Target band gap in crystals that contain aluminium: candidate search

Among 12 crystals that contain aluminium, one with a band gap of 5.672 eV ± 0.200 eV is sought. Each candidate is calculated in turn, using PBE0 in VASP. The crystal structures were relaxed beforehand with r2SCAN. Candidates and their known mean atomic mass:

| candidate | structure | mean atomic mass (u) |
|---|---|---|
| Al3BN4 | Cm | 18.5 |
| AlGaIn3N5 | R3m | 51.1 |
| Al3GaSb3P | Pm | 68.4 |
| AlBAsN | R3m | 31.7 |
| ScAlGa2N4 | Pm | 33.4 |
| Sc5Al3N8 | R-3m | 26.1 |
| Al3InN4 | Cm | 31.5 |
| AlGa2P3 | I-4m2 | 43.2 |
| Al4Sb3P | Pmm2 | 63.0 |
| ScAl3O6 | Cm | 22.2 |
| AlIn5N6 | P31m | 57.1 |
| Al2Ga6In4Sb9As3 | Cm | 93.8 |

Earlier results for crystals that contain aluminium show that those with a higher mean atomic mass mostly have a smaller band gap. This guides the choice of candidates.

1. The search begins with AlIn5N6, which gives 1.975 eV.
2. The value is too low. Al3BN4, with a lower mean atomic mass of 18.5 u, comes next and gives 5.621 eV.

With a target of 5.672 eV, this crystal meets the criterion, and no further crystals are needed.